### Band gap across crystals that contain scandium: locating a match

Here 16 crystals that contain scandium are searched for a band gap of 1.36 eV, within 0.10 eV. PBE runs in CP2K 2026.2 take them one after another. Known from earlier calculations, the volume per atom values of the candidates are as follows.

| candidate | volume per atom (Å³) |
|---|---|
| Lu2ScAlO6 (P4/mmm) | 11.42 |
| ScAl2InN4 (R-3m) | 10.38 |
| LaScO3 (P-6m2) | 18.98 |
| YScAl2N4 (Cmmm) | 11.20 |
| LaScO3 (P2/m) | 14.49 |
| ScAlGaN3 (P3m1) | 9.95 |
| YSc2InN4 (P2/m) | 12.78 |
| LaSc2N3 (P-3m1) | 13.75 |
| Ba6LiSc (P-6m2) | 51.07 |
| ScAl2N3 (I-4m2) | 11.90 |
| Sc3In2N5 (I4/mmm) | 12.21 |
| ScBN2 (R3m) | 10.12 |
| Sc4ZnPb (P-6m2) | 22.61 |
| ScInGeTe4 (Cccm) | 30.80 |
| Sc2InNi2 (P4/mbm) | 17.25 |
| LaScGe (I4/mmm) | 26.33 |

The choice rests on earlier results for crystals that contain scandium. There, the band gap is mostly smaller where the volume per atom is larger.

A first run on ScInGeTe4 returns a band gap of 0.00 eV.

To bring the value up, the next candidate has a smaller volume per atom: LaScO3 (P-6m2) (18.98 Å³). It returns 1.32 eV.

Done in two runs: this crystal is the one that was looked for.